### Crystals of three elements screened for a target density

Among 12 crystals of three elements, the task is to find one with a density of 11.37 g/cm³, within 0.30 g/cm³. The density is calculated with SevenNet-0 in SevenNet 0.13.0, one candidate at a time.

Below is a table of the candidates and their known mean atomic mass.

```
candidate  structure  mean atomic mass (u)
CaSb2O6        Fm-3m                  42.2
TiNbGe4         F222                  71.9
ZrGeO4        P4/nbm                  38.0
TiCu2Ir        F-43m                  91.8
ZrTiSi2       Pmn2_1                  48.8
MgTiO3           R32                  24.0
HfVN2         P4/mmm                  64.4
MgGe2O5         Cmcm                  31.2
MnNiGe      P6_3/mmc                  62.1
NaInSe        P4/mmm                  72.3
ZrTaSi4         C2/m                  64.1
SnPbO3          Amm2                  74.8
```

Earlier results for crystals of three elements show that those with a higher mean atomic mass mostly have a higher density. This guides the choice of candidates.

1. The first candidate is NaInSe, and its density comes out at 3.63 g/cm³.
2. Since the value is too low, the next choice is TiCu2Ir, with a higher mean atomic mass of 91.8 u. The result is 11.24 g/cm³.

That value is close enough to 11.37 g/cm³, so this crystal is the one sought, found after two runs.